Calculations with HSE06@PBE in GPAW 26.7.0 are used to find, among 11 crystals that contain gallium, a crystal with a minimum direct gap of 1.5 eV, within 0.1 eV. The candidates are treated one at a time. The crystal structures used in these calculations had previously been relaxed with PBEsol.

The following table lists the known mean atomic mass of each candidate.

| candidate | structure | mean atomic mass (u) |
|---|---|---|
| Al3GaSb4 | P-4m2 | 79.7 |
| YGaN2 | R-3m | 46.7 |
| GaInB2N4 | P3m1 | 32.8 |
| CsRbGa2BrCl5 | Imm2 | 61.5 |
| Ga4CdSnO8 | F-43m | 45.6 |
| GaInAg2S4 | I-4 | 66.1 |
| YGaInN3 | Imm2 | 52.6 |
| LuAlGa2O6 | Cm | 43.7 |
| Al2GaBN4 | I-42m | 23.8 |
| YAl2Ga2InP6 | Cm | 48.6 |
| Al2GaIn2As5 | Cm | 72.8 |

Among crystals that contain gallium, a higher mean atomic mass has generally been found to accompany a smaller minimum direct gap in earlier results. The selection of candidates is guided accordingly. Starting with YGaInN3, the calculated minimum direct gap is 1.8 eV. The result is above the target, which points to a crystal with a higher mean atomic mass. For CsRbGa2BrCl5, with a mean atomic mass of 61.5 u, the value obtained is 2.7 eV. Against the expected tendency, CsRbGa2BrCl5 takes the value further from the target. Evidently, the mean atomic mass does not determine the outcome on its own. Since the result exceeds the target, the next candidate is chosen with a higher mean atomic mass. This is Al3GaSb4, with a mean atomic mass of 79.7 u, and its calculation yields 1.5 eV. As this value is within the tolerance of the target, the search is concluded, and this crystal is the one sought.